## Finding a wanted bulk modulus among crystals of four elements

The task is to find, among 9 crystals of four elements, a crystal whose bulk modulus is 33.89 GPa to within 7.00 GPa. I run PET-OMat-S calculations in UPET for one candidate after another. For each candidate, the volume per atom is known from earlier calculations and is given here.

```
candidate	structure	volume per atom (Å³)
Fe2Co2NiPt3	I4mm	13.036
Y2Al3GaN6	P1	12.841
LiTl2Bi3Se6	C2/m	28.874
TaCoRhRu	Pmmm	13.909
Ga6Sb3As2P	P31m	26.384
CuAgAs2Se2	Pmn2_1	24.104
NbCoNiRu	Pmmm	13.181
Sc2Au2GeSn	P-4m2	21.900
Ti2TaNbCo8	P3m1	12.422
```

Earlier results on crystals of four elements link a larger volume per atom to a lower bulk modulus in most cases, and I rely on that when picking candidates.

I start with TaCoRhRu, whose bulk modulus comes out as 244.80 GPa. Since the value is too high, I choose a crystal with a larger volume per atom, namely LiTl2Bi3Se6 at 28.874 Å³. Its result is 33.95 GPa. This candidate is the one I wanted, found after two runs.